Among 11 crystals of space group Cmmm, one with a degree of spin polarisation near the Fermi level of 72.8 % within 2.0 % is searched for. Each candidate is calculated in turn with r2SCAN using VASP. Prior to these calculations, the structures had been relaxed with PBEsol. The mean atomic mass, already known for each candidate, is listed below.

```
candidate,mean atomic mass (u)
TaMn,117.94
MnNi2Pd2Pt3,121.30
VSeO,48.64
Fe7Co,56.23
MnNi7,58.22
Mn2AlB2,31.70
TiTaO4,48.80
VSnS4,49.65
MnFe2Ni2Pt3,108.66
NbVO4,34.64
Co2NiPd,70.74
```

The choice is guided by a trend seen in earlier results for crystals of space group Cmmm: as the mean atomic mass rises, the degree of spin polarisation near the Fermi level mostly falls.

1. For VSeO, the first candidate, the degree of spin polarisation near the Fermi level comes out as 81.6 %.
2. The result is too high. MnNi7, whose mean atomic mass is higher at 58.22 u, follows and gives 65.5 %.
3. A linear estimate from the last two results places the target near a mean atomic mass of 53.88 u. The closest remaining candidate, Fe7Co at 56.23 u, yields 53.0 %.
4. Contrary to the rule of thumb, Fe7Co lies further from the target, which shows that the mean atomic mass alone does not decide. The search goes on. Since the value is too low, TiTaO4 is calculated next for its lower mean atomic mass of 48.80 u. The result is 72.3 %.

This matches 72.8 % within the tolerance, so the search is concluded with this crystal.